To find the shear strain between [0001] and [1-100] giving GaN (wurtzite) a band gap of 1.86 eV (tolerance 0.01 eV), a series of PBEsol calculations was carried out in Quantum ESPRESSO. Calculations are available only at 0, +1.5, +3 and +4.5 %.

A first run at +4.5 % yields 1.77 eV.

A value below the target from the first run, taken at an end of the range, leaves only one direction open. Next in that direction is +3 %, with a result of 1.82 eV.

The last two runs, joined by a straight line, reach the target at approximately +1.8 %. The next run is therefore at +1.5 %, which gives 1.86 eV.

The result is within the tolerance, and no further runs are needed.